Tuning the volume per atom of RbLaS2 (R-3m) by biaxial strain in the (10-10) plane

Calculations with r2SCAN in the unnamed plane-wave code determine the biaxial strain in the (10-10) plane at which the volume per atom of RbLaS2 (R-3m) comes to 31.337 Å³, within 0.100 Å³. The available settings are limited to -2.4, -1.2, 0, +1.2 and +2.4 %.

The first run, at 0 %, gives 30.895 Å³. It is known that stretching a crystal usually gives it more volume. The value so far being too low, +2.4 % was chosen next and gave 31.910 Å³. A straight line through the last two runs reaches the target at about +1.0 %. The nearest available setting, +1.2 %, gives 31.400 Å³. This is within the tolerance. The search ends after three runs.

All runs are listed below in the order in which they were carried out.

```
strain (%)  volume per atom (Å³)
0                         30.895
2.4                       31.910
1.2                       31.400
```